## Finding the biaxial strain in the (0001) plane for a target mean nearest-neighbour distance in In2S3 (R-3c)

We look for the biaxial strain in the (0001) plane at which In2S3 (R-3c) has a mean nearest-neighbour distance of 2.614 Å. A deviation of up to 0.002 Å is accepted. The calculations use PBE in VASP 6.6.1. The available settings are limited to 0, +0.8, +1.6 and +2.4 %.

At 0 %, the first run gives 2.593 Å. At this point the value is too low. The relevant fact is that stretching a crystal usually moves its atoms apart. This points to +1.6 % as the next setting. The run gives 2.615 Å. This value is close enough to 2.614 Å. The search ends after two runs. If we interpolate between the runs, exactly 2.614 Å corresponds to about +1.527 %.